Which of 11 crystals with the Heusler structure that contain silver has a Fermi velocity of 10.29 ×10⁵ m/s, within 0.40 ×10⁵ m/s? The Fermi velocity is calculated with PBE in GPAW, one candidate at a time.

Earlier calculations already give the mean nearest-neighbour distance of each candidate. The table below lists them.

```
candidate  mean nearest-neighbour distance (Å)
LiMg2Ag                                   2.89
MnAg2Si                                   2.77
Cu2AgSn                                   2.76
LiAgPd2                                   2.72
Al2AgPd                                   2.72
CoAg2Ru                                   2.72
TaAgIr2                                   2.75
LiAg2Sn                                   2.89
Cd2AgAu                                   2.93
ZrCu2Ag                                   2.74
LiGa2Ag                                   2.79
```

The choice of candidates draws on a trend seen in crystals with the Heusler structure that contain silver. There, a larger mean nearest-neighbour distance mostly goes with a higher Fermi velocity.

1. The first candidate is TaAgIr2. Its Fermi velocity comes out at 4.25 ×10⁵ m/s.
2. That is too low, so the next candidate should have a larger mean nearest-neighbour distance. The choice is LiMg2Ag, whose mean nearest-neighbour distance is 2.89 Å. It gives 10.37 ×10⁵ m/s.

It lies within the tolerance, so this is the crystal that was sought. The search took two runs.